Which of 14 crystals of space group R-3m comes to a transverse speed of sound of 3.718 km/s, within 0.100 km/s, was determined through successive r2SCAN calculations in the unnamed plane-wave code, one candidate per run.

Earlier calculations give the mean nearest-neighbour distance for each candidate, as shown below.

| candidate | mean nearest-neighbour distance (Å) |
|---|---|
| SiSn | 2.555 |
| InCuO2 | 1.917 |
| Cu4GeTe5 | 2.751 |
| Ti3Co4Pt | 2.407 |
| MgSn2P2 | 2.690 |
| Sc3InN4 | 2.257 |
| Sn2SeS3 | 2.604 |
| HfNbB2 | 2.335 |
| SrSi2 | 2.718 |
| NaAsSe2 | 2.788 |
| SiGe4 | 2.421 |
| Y2C | 2.486 |
| Ti3AlN4 | 2.069 |
| Ti2CO | 2.123 |

In earlier results for crystals of space group R-3m, the transverse speed of sound mostly falls as the mean nearest-neighbour distance rises, and this relation guided which candidate came next. Starting with Y2C, the calculation gives a transverse speed of sound of 2.590 km/s. The result lies below the target, and the search moves to a smaller mean nearest-neighbour distance. For HfNbB2 (2.335 Å) the calculation yields 3.651 km/s. This crystal is therefore the one that was sought, and the search ended there.